Goal: one of 13 crystals of space group Fmm2 with a mean nearest-neighbour distance of 2.719 Å, within 0.020 Å. Candidates are calculated singly with PET-OMAD-S in UPET. I start from the known mean atomic mass of the candidates, listed here.

| candidate | mean atomic mass (u) |
|---|---|
| Cs2Au2Br3Cl3 | 101 |
| Zn4Cd2Hg2P4BrCl3 | 75 |
| Ba4Mg2In2Si3Ge | 82 |
| Ga2In2As3N | 76 |
| Rb2Ti2Au2PN3 | 73 |
| Na3As2PCl2 | 40 |
| Pb2Se3S | 114 |
| TaWMo | 154 |
| Ge3Sn | 84 |
| Cs2Ni3P2I2 | 84 |
| Al2Ga2Sb3As | 79 |
| Al2In2SbAs3 | 79 |
| CuAg2SbSe4 | 90 |

Among crystals of space group Fmm2, a higher mean atomic mass has mostly gone with a larger mean nearest-neighbour distance in earlier results, and this guides my choice.

First I calculate Al2In2SbAs3 and get 2.539 Å. Below the target. A crystal with a higher mean atomic mass comes next, Cs2Au2Br3Cl3 with 101 u, giving 2.658 Å. Drawing a straight line through the last two points, I expect the target near a mean atomic mass of 112 u. I take Pb2Se3S, at 114 u the nearest one left, and get 2.581 Å. The rule of thumb fails for Pb2Se3S: its result is further from the target. So the mean atomic mass does not settle it, and I keep searching. Since the result falls short of the target, the search turns to TaWMo, whose mean atomic mass is higher, at 154 u. Its result is 2.718 Å. The result lies within the tolerance, so this crystal is the one sought.